Calculations with PET-MAD-S 1.6 in UPET were run on 12 crystals of three elements, one at a time, to find one whose density reached 5.050 g/cm³ within 0.200 g/cm³. Candidates, with their mean atomic mass already known:

| candidate | structure | mean atomic mass (u) |
|---|---|---|
| TiNbC | P3m1 | 50.93 |
| Cu3SbP | P-6m2 | 68.67 |
| TaMo3C4 | Pm-3m | 64.61 |
| SiSn2Pb | P3m1 | 118.18 |
| AlGa3Sb4 | R3m | 90.40 |
| Cd3PbTe4 | R3m | 131.85 |
| BaBiO3 | R-3 | 78.86 |
| AlGa4P5 | I-4 | 46.07 |
| ZnCO3 | R-3c | 25.08 |
| Zn2BeS3 | Imm2 | 39.33 |
| CsK3Cl4 | Pm-3m | 49.00 |
| ZrTiO4 | C2/m | 33.85 |

The next candidate was chosen using earlier results for crystals of three elements, in which a higher mean atomic mass mostly came with a higher density.

The first crystal calculated was CsK3Cl4, with a result of 2.333 g/cm³.

The last result was below the target. Next was AlGa3Sb4, chosen for its higher mean atomic mass of 90.40 u, and it gave 5.166 g/cm³.

That matched the target of 5.050 g/cm³ within the tolerance, and the search among crystals stopped here.